**Biaxial strain in the (110) plane as a control parameter for the band gap of MgZnTe2 (P-4m2)**

It is to be determined at which biaxial strain in the (110) plane the band gap of MgZnTe2 (P-4m2) reaches 1.43 eV, within 0.01 eV. This is answered by calculations with PBE in VASP. No setting other than 0, +0.8, +1.6 and +2.4 % can be used in a run.

The initial setting is +2.4 %, for which the calculation gives 1.32 eV. Because the first run was placed at the end of the available range and its value was too low, the search is restricted to the settings on one side. The next run uses +0.8 %, and 1.43 eV is obtained. This result is accepted as within the tolerance, and the search is concluded.